Aim: find the biaxial strain in the (0001) plane at which MnNiAs2 (P-3m1) has a volume per atom of 14.60 Å³, within 0.03 Å³. Method: PBE, run in VASP. Calculations are limited to -3.6, -2.4, -1.2 and 0 %.

First run at 0 %: the result is 14.96 Å³. The value so far is too high. Since stretching a crystal usually gives it more volume, the next setting is -1.2 %, on the side this points to. It gives 14.78 Å³. A straight line through the last two runs reaches the target at about -2.4 %. The nearest available setting, -2.4 %, gives 14.61 Å³. That meets the target of 14.60 Å³ within the tolerance, so no further runs are needed.